### SiGe3O8 (Cmmm): locating the biaxial strain in the (100) plane that yields a chosen minimum direct gap

Using PBE0@PBE in GPAW, runs on SiGe3O8 (Cmmm) are made at several values of biaxial strain in the (100) plane until the minimum direct gap comes to 4.33 eV, within 0.02 eV. All calculations start from geometries relaxed with PBE. It should be recorded that runs were possible at 0, +0.5, +1 and +1.5 % and at no other settings.

A first calculation was made at 0 %. It gave 4.47 eV. Because the first run was made at the extreme setting and its result was too high, the search can proceed in one direction only. The run at +1 % followed and gave 4.20 eV. The last two results, joined by a straight line, indicate roughly +0.52 %. At +0.5 %, the closest setting, the result was 4.33 eV. The result agrees with the target of 4.33 eV within the tolerance, so no further runs are needed. The search took three runs.